The aim is to identify, among 13 crystals that contain boron, one with a Young's modulus of 318 GPa within 10 GPa. The candidates are calculated one after the other with PET-OMat-S in UPET.

The formation energy of each candidate is known from earlier calculations and is listed in the table below.

```
candidate   structure  formation energy (eV/atom)
Al2GaB3N6          Cm                      -0.817
NbMnB2           Amm2                      -0.544
B2AsN            P3m1                       0.162
Al4GaB7N12       P3m1                      -0.909
Sc3InB          Pm-3m                      -0.394
Fe3NiB2          Cmcm                      -0.279
InBAsP            R3m                       0.122
Ta3VB4             Pm                      -0.788
B3P2N            P3m1                      -0.274
B5P4N              Cm                      -0.359
Ga2B2SbP3        Fmm2                      -0.034
Zr2TaMoB8        Pmmm                      -0.741
B4SbAs2P        P-42m                       0.069
```

For crystals that contain boron, a higher formation energy has mostly been found to go with a lower Young's modulus in earlier results, and the choice of the next candidate is guided accordingly.

The calculation is first performed for NbMnB2, yielding a Young's modulus of 402 GPa. The value is too high. The next candidate is therefore Fe3NiB2, whose formation energy is higher, at -0.279 eV/atom, and for which 306 GPa is obtained. A crystal with a lower formation energy is needed because the last value is too low. The choice falls on B5P4N (formation energy -0.359 eV/atom), which gives 322 GPa. Since this value lies within the tolerance, the crystal is identified as the one that was sought, three runs having been made in all.